Here we search for the pressure that gives HfSnS4 (P-4m2) a volume per atom of 20.5 Å³, with a tolerance of 0.1 Å³, by running PBEsol calculations in VASP. Runs are available at 0, 1.5, 3 and 6 GPa and at no other settings.

To begin, we try 0 GPa. The result is 20.8 Å³. It helps to recall that pressure lowers the volume per atom. With the value too high, this points us toward 3 GPa, which gives 20.1 Å³. The straight line through our last two points crosses the target near 1.3 GPa. Running at 1.5 GPa, the closest setting, gives 20.4 Å³. That is within the tolerance, and no further runs are needed.